## Mean nearest-neighbour distance of Al3GaAs2P2 (Pm) as a function of strain along [010] under uniaxial stress

We search for the strain along [010] under uniaxial stress that brings the mean nearest-neighbour distance of Al3GaAs2P2 (Pm) to 2.3671 Å within 0.0004 Å, using SevenNet-0+D3(BJ) in SevenNet. The setup permits calculations at -4.5, -3, -1.5 and 0 % and at no other settings.

The first run, at 0 %, gives 2.3762 Å.

The current result is too high, and stretching a crystal usually moves its atoms apart. The search therefore tries -1.5 % next and obtains 2.3735 Å.

A linear estimate from the last two results points to roughly -5.1 %, so the next run goes to -4.5 %, the closest available setting, and returns 2.3672 Å.

This lies within the tolerance around the target of 2.3671 Å, so the search stops after three runs.